The question here is at which biaxial strain in the (001) plane the minimum direct gap of Na4LiF5 (I4/mmm) comes to 5.85 eV, to within 0.02 eV. Calculations with PBE in CP2K 2026.2 are used to find it. Calculations can be run only at the settings -2, -1, 0, +1 and +2 %.

We start with 0 % and obtain 6.04 eV. The value is above the target. With only one run we cannot yet tell the direction, so we try +1 % next, which gives 5.94 eV.

By a linear estimate through the last two runs, the target lies near +1.9 %. The run at +2 %, the nearest available setting, gives 5.84 eV. This value is close enough to the target, so the search is finished.

For reference, here are all of these runs again, in the order in which they were made.

| strain (%) | minimum direct gap (eV) |
|---|---|
| 0 | 6.04 |
| 1 | 5.94 |
| 2 | 5.84 |